Which of 10 crystals of space group I4/mmm that contain germanium has a maximum atomic spin moment of 2.37 μB, within 0.10 μB? To answer this, the maximum atomic spin moment was calculated for one candidate at a time with PBEsol in the unnamed code. Listed below is the volume per atom for each candidate, as known from earlier calculations.

| candidate | volume per atom (Å³) |
|---|---|
| BaMnGe2 | 23.042 |
| ThCr2Ge2 | 17.770 |
| ThMn2Ge2 | 16.944 |
| CeMn2Ge2 | 16.530 |
| FeSiGe | 13.064 |
| Ru2Ge3 | 14.295 |
| HoRu2Ge2 | 17.389 |
| Sc2Zn4FeGe2 | 16.411 |
| VCo2Ge2 | 13.174 |
| HoOs2Ge2 | 17.473 |

Among crystals of space group I4/mmm that contain germanium, a larger volume per atom has mostly gone with a larger maximum atomic spin moment in earlier results, and the choice of candidates follows this trend.

Calculation starts with Sc2Zn4FeGe2, which gives 2.14 μB. Below target. Next is ThMn2Ge2, chosen for its larger volume per atom (16.944 Å³), with the result 1.88 μB. With ThMn2Ge2, the result departs from the target instead of approaching it, so the volume per atom cannot be the only factor. Since the value is below the target, the next choice is ThCr2Ge2, whose volume per atom is larger at 17.770 Å³. The result is 2.32 μB. For ThCr2Ge2, the value of 2.32 μB agrees with 2.37 μB within the tolerance.